**Screening crystals that contain magnesium by minimum direct gap**

Task: among 13 crystals that contain magnesium, find one with a minimum direct gap of 1.0 eV to within 0.1 eV. Candidates are calculated one after another with r2SCAN in VASP 6.6.1. The table below gives the formation energy of each candidate, taken from earlier calculations.

| candidate | structure | formation energy (eV/atom) |
|---|---|---|
| MgSn2Pb3Te6 | C2/m | -0.494 |
| Mg5SeS4 | Cm | -1.613 |
| MgSc2SnO6 | Imm2 | -2.928 |
| Mg5HgS6 | P3m1 | -1.411 |
| MgSnSbP | I2_12_12_1 | -0.270 |
| MgCdHgTe3 | P3m1 | -0.596 |
| MgZn2CdS4 | I-42m | -1.088 |
| Mg3Zn3In4N8 | C2 | -0.174 |
| Mg2ZnO3 | P6_3mc | -2.506 |
| Cs3MgBr5 | I4/mcm | -2.066 |
| Mg2Hg2SeS3 | R3m | -0.882 |
| MgCd3O4 | P3m1 | -1.576 |
| MgZnSe2 | I-42d | -1.147 |

Earlier results for crystals that contain magnesium show that those with a higher formation energy mostly have a smaller minimum direct gap, which helps pick the next candidate. Run 1 is Mg2ZnO3, and the minimum direct gap comes out as 2.6 eV. The last result is above the target, so the search moves to a higher formation energy. Mg5HgS6, with -1.411 eV/atom, gives 1.8 eV. The linear estimate points to a formation energy of about -0.316 eV/atom. Closest among the rest is MgSnSbP, with -0.270 eV/atom. Result: 0.8 eV. Drawing a straight line through the two latest points suggests a formation energy near -0.498 eV/atom. So next is MgSn2Pb3Te6 (-0.494 eV/atom): 0.8 eV. Below target. Next is MgCdHgTe3, with a lower formation energy (-0.596 eV/atom). Result: 0.7 eV. That went the wrong way for MgCdHgTe3. Formation energy clearly isn't the whole story, but the search goes on. Since the value falls short of the target, the next candidate was chosen with a lower formation energy. This is Mg2Hg2SeS3, at -0.882 eV/atom, and the result was 1.0 eV. This is the crystal we were looking for, found after six runs.